One of 13 crystals of space group Fmmm is wanted with a maximum zone-centre phonon frequency without LO shift of 399.00 cm⁻¹, within 9.00 cm⁻¹. Candidates are calculated one at a time with PBEsol, using the unnamed code.

Each candidate's mean nearest-neighbour distance has been calculated before, and those values are collected below.

| candidate | mean nearest-neighbour distance (Å) |
|---|---|
| HfTaSi | 2.6427 |
| TiMoSi | 2.5308 |
| TaNbSi | 2.5931 |
| NaAuPb | 2.9615 |
| NbMoSi | 2.5575 |
| Cd3Br2Cl2F2 | 2.3660 |
| HfMoSi | 2.6001 |
| V2F | 1.9099 |
| AlW2 | 2.6794 |
| TaW2Si6 | 2.6172 |
| TiTa2Al9 | 2.6928 |
| TiW2 | 2.7108 |
| W2MoSi6 | 2.5893 |

For crystals of space group Fmmm, previous calculations show that those with a larger mean nearest-neighbour distance usually have a lower maximum zone-centre phonon frequency without LO shift, and the search makes use of this trend.

To start with, TaW2Si6 is calculated and gives 419.95 cm⁻¹. The value lies above the target. A larger mean nearest-neighbour distance is needed, and AlW2, with 2.6794 Å, gives 357.30 cm⁻¹. The value lies below the target. A smaller mean nearest-neighbour distance is needed, and HfTaSi, with 2.6427 Å, gives 399.44 cm⁻¹. This result is close enough to the target of 399.00 cm⁻¹, which makes this crystal the one sought.